Biaxial strain in the (0001) plane as a control on the mean nearest-neighbour distance of Se (P3_221)

For Se (P3_221), the goal is a mean nearest-neighbour distance of 2.4217 Å within 0.0005 Å, and the biaxial strain in the (0001) plane that gives it is sought through PBE+D3 calculations in Quantum ESPRESSO. The available settings were limited to -1, -0.5, 0, +0.5 and +1 %.

The search begins at 0 %, with a result of 2.4268 Å. This is too high, and one run does not show which way to go, so a second run is made at +0.5 %. It gives 2.4242 Å.

The last two runs, joined by a straight line, point to about +0.98 %. The run is made at +1 %, the nearest available setting, with a result of 2.4220 Å. The run at +1 % gives 2.4220 Å, which meets the target of 2.4217 Å, after three runs in all.